Target: ionisation energy of 6.368 eV, within 0.070 eV, among 11 films that contain nitrogen. Method r2SCAN, program GPAW, one candidate per run. The band gap of each candidate, taken from earlier calculations, is listed below.

```
candidate,crystal structure,film,band gap (eV)
CsCSN(100),Pnma,15.9 Å,4.83
ZnGeN2(11-20),R3m,6.4 Å,0.96
NaCNO(11-20),R3m,8.6 Å,5.12
Al4PN3(11-20),P3m1,8.2 Å,1.44
Al2PN(11-20),R3m,8.7 Å,1.14
HfMoN2O2(001),C2/m,13.0 Å,1.43
GeSnN2(010),Ima2,11.5 Å,0.80
ZrBN2Cl(100),I-4m2,5.9 Å,2.13
B2PN(11-20),R3m,8.6 Å,0.58
CsCN(010),Amm2,8.6 Å,5.00
Al7As5N2(110),–,"14 Å, N at the surface",0.31
```

For films that contain nitrogen, a larger band gap has mostly been found together with a higher ionisation energy in earlier results. The next candidate was selected on this basis. The first candidate is Al7As5N2(110). Its ionisation energy comes out as 4.738 eV. Too low. Next is CsCSN(100), whose band gap is larger (4.83 eV). Result: 5.753 eV. This is too low, so a crystal with a larger band gap is taken next: NaCNO(11-20), with 5.12 eV. It gives 6.378 eV. This result meets the target of 6.368 eV, so the crystal sought has been found, after three runs.